This section determines, by LDA calculations in GPAW, the number of layers that brings the minimum direct gap of In2SeS (R3m) to 1.02 eV with a tolerance of 0.05 eV. The geometries used here are not relaxed with the same method as the properties. They come from an earlier relaxation with PBE+D3(BJ). Runs may be carried out at 1, 2, 3 and 4 layers, and at no other settings.

The search begins at 3 layers, where the value is 0.77 eV. Too low so far. A second run, needed to establish the direction, is made at 1 layer and returns 1.63 eV. The target therefore lies between the results at 1 layer and 3 layers, so the next run is at 2 layers, between the two. It gives 1.04 eV. That lies within tolerance of the target of 1.02 eV, and the search stops after three runs.